Screening crystals of four elements for a crystal with a given effective hole mass

The question here is which of 8 crystals of four elements has an effective hole mass of 1.0 mₑ, within 0.1 mₑ. The effective hole mass is calculated with PBE in CP2K 2026.2, one candidate at a time.

Earlier calculations provide the minimum direct gap of each candidate, and we list these values here.

\begin{tabular}{lrr}
\hline
candidate & structure & minimum direct gap (eV) \\
\hline
Al3Ga2Sb2As3 & Cm & 0.444 \\
MgZn2Sn3O6 & P3m1 & 0.784 \\
La2SnPbO6 & R-3 & 2.943 \\
SrLi2Ta2O7 & I4/mmm & 2.751 \\
Al4SbAsP2 & R3m & 0.558 \\
K2LaLuTe4 & C2/m & 1.475 \\
TiSiN2O & Cm & 2.027 \\
HfTiPb2O6 & P4/m & 2.182 \\
\hline
\end{tabular}

Earlier results help here. Among crystals of four elements, those whose minimum direct gap is larger mostly have an effective hole mass that is larger, and this guides the choice.

The first candidate is SrLi2Ta2O7, and its effective hole mass comes out as 1.6 mₑ.

Since the result is too high, we move to TiSiN2O, whose minimum direct gap of 2.027 eV is smaller. Its result is 1.4 mₑ.

Joining the two most recent results by a straight line, the target should lie at a minimum direct gap of roughly 0.579 eV. We therefore try Al4SbAsP2 (0.558 eV) and obtain 0.3 mₑ.

The last two results, taken along a straight line, point to a minimum direct gap of about 1.493 eV. Among those left, K2LaLuTe4 with 1.475 eV is nearest, and it gives 0.4 mₑ.

A search of this kind can end without a result, and this one did. The rule that steered the search, together with the values already obtained, places the wanted minimum direct gap between 1.475 eV and 2.027 eV. None of the remaining candidates lies in that interval, and the closest result, 1.4 mₑ, belonged to TiSiN2O.